This section seeks the biaxial strain in the (100) plane at which Sr2SnO4 (I4/mmm) attains a volume per atom of 14.49 Å³, to within 0.04 Å³, using PET-OMAD-S as implemented in UPET. Calculations are available only at -2, -1, 0, +1 and +2 %, so the answer can be given only in terms of these settings.

The first setting tried is +2 %, which gives 15.17 Å³. The value obtained so far is too high, and since stretching a crystal usually gives it more volume, the next run was placed at +1 %, which gave 14.94 Å³.

A linear estimate from the two latest runs gives about -1.0 % for the target, and the nearest available setting, -1 %, produces 14.51 Å³. This lies within the tolerance of the target, and the search therefore ends here.